Solving for strain along [010] under uniaxial stress: the minimum direct gap of ScAlGaInO6 (Cm)

We look for the strain along [010] under uniaxial stress that brings the minimum direct gap of ScAlGaInO6 (Cm) to 2.172 eV within 0.006 eV, using PBE in CP2K 2026.2. The set of possible settings consists of -1.5, 0, +1.5 and +3 % and nothing in between.

A first run at 0 % returns 2.141 eV. That is too low, and one run does not show which way to go, so we try +1.5 %. It gives 2.099 eV. Through the last two results, a straight line hits the target near −1.1 %. At −1.5 %, the nearest setting we can use, we get 2.175 eV. We accept this result, since it falls within the tolerance around the target 2.172 eV. The search ends after three runs.